**HfPtSi (half-Heusler): choosing the biaxial strain in the (111) plane to reach a target longitudinal speed of sound**

The target is a longitudinal speed of sound of 4.81 km/s for HfPtSi (half-Heusler), with a tolerance of 0.01 km/s. We vary the biaxial strain in the (111) plane and calculate each setting with PBEsol in Quantum ESPRESSO. Keep in mind that calculations can be run only at -1.5, -0.75, 0, +0.75 and +1.5 %, so the answer has to be one of these settings.

A first run at 0 % yields 4.72 km/s. This is too low, and one run does not tell us which way to go, so a second run is made at −1.5 %. It gives 4.81 km/s. This is within the tolerance, so the search ends here.